Screening films that contain mercury by electron affinity

Problem: which of 8 films that contain mercury has an electron affinity of 4.34 eV, within 0.06 eV? The electron affinity is calculated with LDA in CP2K, one candidate at a time.

The mean nearest-neighbour distance of each candidate is known from earlier calculations:

| candidate | crystal structure | film | mean nearest-neighbour distance (Å) |
|---|---|---|---|
| HgZnTe2(11-20) | R3m | 6.7 Å | 2.6269 |
| ZnHgSe2(11-20) | R3m | 10.4 Å | 2.4494 |
| HgSO4(100) | Pmn2_1 | 9.8 Å | 1.6105 |
| Zn3Hg2SeS4(010) | Imm2 | 5.9 Å | 2.3369 |
| HgGeSb2(11-20) | R3m | 4.5 Å | 2.5890 |
| Cd2HgTe2Se(11-20) | P3m1 | 4.5 Å | 2.6503 |
| Hg2TeS(11-20) | R3m | 8.8 Å | 2.5483 |
| Zn5Cd3Hg2O10(11-20) | – | 8 Å, Hg at the surface | 1.9549 |

Since earlier results for films that contain mercury mostly pair a larger mean nearest-neighbour distance with a smaller electron affinity, this trend directs the search. Starting with Zn5Cd3Hg2O10(11-20), the result is 5.36 eV. Above the target: a larger mean nearest-neighbour distance is needed, and Zn3Hg2SeS4(010), at 2.3369 Å, gives 4.31 eV. Here the crystal meets the target of 4.34 eV, and no further candidates need checking.